Using UPET at the PET-OMat-S level, we searched for the strain along [001] under uniaxial stress giving ZnSe (zinc blende) a volume per atom of 23.85 Å³, within 0.02 Å³. The settings open to us are limited to -3, -1.5, 0, +1.5 and +3 %.

A first calculation at 0 % yields 23.63 Å³.
The current value is too low. As stretching a crystal usually gives it more volume, +3 % is the sensible next step, and it gives 23.85 Å³.
That meets the tolerance, and the search finishes after two runs.